Determination of the share of Pb replaced by Cd that sets the density of Pb2SeS (P4/mmm)

To find the share of Pb replaced by Cd giving Pb2SeS (P4/mmm) a density of 7.355 g/cm³ (tolerance 0.060 g/cm³), a series of PBEsol calculations was run in CP2K. Permitted settings for the runs: 0, 25, 50, 75 and 100 %.

A first calculation at 100 % yields 6.542 g/cm³. Starting from an end setting gave a result that is too low. The search therefore proceeds in the one direction left open, to 75 %, where the result is 6.920 g/cm³.

The linear estimate is 46 %. The next run is therefore at 50 %, and it gives 7.174 g/cm³. A linear estimate from the last two points puts the target near 32 %. The run at 25 %, the closest available setting, gives 7.476 g/cm³. The search ends without a match. Between the adjacent settings 25 % and 50 % the result crosses the target of 7.355 g/cm³, yet both results lie outside the tolerance. Best result: 7.476 g/cm³, at 25 %. Estimated setting for 7.355 g/cm³ by linear interpolation: about 35 %.